Tuning the volume per atom of BP (zinc blende) by biaxial strain in the (111) plane

The aim is to find the biaxial strain in the (111) plane that gives BP (zinc blende) a volume per atom of 11.0 Å³, to within 0.1 Å³. Runs with PBEsol in GPAW 26.7.0 settle the question. Runs are available only at the following settings: -4.5, -3, -1.5 and 0 %.

Starting at -1.5 %, the calculation gives 11.3 Å³. Going to -4.5 % is the natural next step, because the value is too high and stretching a crystal usually gives it more volume. The run at -4.5 % gives 10.7 Å³. From a straight line through the two latest results, the target should be reached at roughly -3.0 %. At -3 %, the nearest setting available, the result is 11.0 Å³. That is within the tolerance, so the search ends here.